This entry tracks a search over biaxial strain in the (100) plane for Sr2ZrSnO6 (I4/m). The target is a mean nearest-neighbour distance of 2.1665 Å within 0.0010 Å, and each run uses rigid-ion Morse in LAMMPS 22 Jul 2025. Of all possible settings, only -0.75, 0, +0.75 and +1.5 % can be used in a run.

At 0 %, the first calculation returns 2.1760 Å. Result too high at this point. It is known that stretching a crystal usually moves its atoms apart. Following that, -0.75 % was tried and gave 2.1659 Å. Close enough to 2.1665 Å. Done after two runs.